Here we're looking for the shear strain between [11-20] and [1-100] that gives ZnS (wurtzite) a band gap of 2.017 eV, within 0.004 eV. The calculations are done with PBE in GPAW. We can only run it at 0, +1.2, +2.4 and +3.6 %, so those are the settings to pick from.

First try: 0 %, which gives 2.071 eV.

Too high on the first try, and that was at the end of the range, so there is nothing further in that direction. We go to +1.2 %, which comes out at 2.045 eV.

The linear estimate from the last two runs puts the target at about +2.5 %. At +2.4 %, the nearest option, we get 2.018 eV.

That lands inside the tolerance around the target of 2.017 eV, so we stop.